At which share of B replaced by Al does the band gap of Mg3B2S6 (Pnnm) come to 2.05 eV, within 0.08 eV? The question was answered with PBE calculations carried out in VASP. Runs are available at 0, 25, 50, 75 and 100 % and at no other settings, which means the setting in question can only be one of these.

At 100 %, the first value obtained is 3.43 eV.

With the first run placed at an extreme setting and its result too high, the remaining choices all lay on one side of it. The search therefore continued with 50 %, and the result there was 2.51 eV.

Drawing a straight line through the two most recent points puts the target at roughly 25 %, and the run at 25 %, the nearest available setting, yields 2.07 eV.

This satisfies the tolerance, and the search is complete.